Selection of a crystal by elastic constant C11 from crystals of space group Fm-3m that contain tungsten

The search concerns 12 crystals of space group Fm-3m that contain tungsten, of which one with an elastic constant C11 of 294 GPa (within 20 GPa) is wanted. Each elastic constant C11 is calculated separately with PET-OMat-S in UPET 0.3.1. Earlier calculations give the following values of the formation energy for the candidates.

```
candidate  formation energy (eV/atom)
Rb2WCl6                        −1.571
Au7W                            0.333
NbW7C8                          0.166
Ir7W                           −0.136
Ni7W                            0.008
FeW3                            0.221
Rb2WI6                         −0.828
Pd7W                           −0.019
Sr2NiWS6                       −0.849
NiW3                            0.262
Rb2WBr6                        −1.214
Co7W                            0.066
```

Earlier results for crystals of space group Fm-3m that contain tungsten indicate that a higher formation energy mostly comes with a higher elastic constant C11, and the candidates are chosen with this in mind.

For Pd7W, taken first, the elastic constant C11 is found to be 258 GPa. The value lies below the target. The next candidate, NbW7C8, has a higher formation energy (0.166 eV/atom) and yields 728 GPa. With a straight line through the last two results, the target is placed at a formation energy of about −0.005 eV/atom. Of the candidates left, Ni7W is nearest, at 0.008 eV/atom, and the result is 293 GPa. This crystal matches the target of 294 GPa, and the search is stopped.